# Screening crystals of space group Imm2 that contain oxygen for a target formation energy

Which of 14 crystals of space group Imm2 that contain oxygen reaches a formation energy of -1.9468 eV/atom, within 0.0800 eV/atom? To answer this, the formation energy is computed with PBEsol in Quantum ESPRESSO for one candidate at a time. The table below gives the mean atomic mass of each candidate, which is available before the search begins.

```
candidate     mean atomic mass (u)
Cd3Pb5O8                     93.83
CrW2MoO12                    44.23
Zr3SiO4                      45.72
CaMgTi2O6                    25.61
Zn4Cd3O7                     50.77
Sr2Ca2Bi2O                   98.48
LiLaRu2O6                    44.40
Sn2Pb4Bi2O13                 80.58
BaHfAl2O6                    46.58
SrHfAl2O6                    41.61
BaSrTi2O6                    41.67
AlGaCu2O4                    35.97
AlBi3O6                      74.99
CaHfAl2O6                    36.85
```

In earlier results for crystals of space group Imm2 that contain oxygen, crystals whose mean atomic mass is higher mostly have a formation energy that is higher, which serves as a guide for the selection. The search starts with LiLaRu2O6, and the calculation gives -1.7901 eV/atom. With the last result too high, BaSrTi2O6 is chosen next for its lower mean atomic mass of 41.67 u. Its calculation gives -3.2445 eV/atom. The result falls short of the target, so the search moves to CrW2MoO12, whose mean atomic mass of 44.23 u is higher. It gives -1.9391 eV/atom. With this value the crystal meets the requirement, and no further candidates need to be calculated.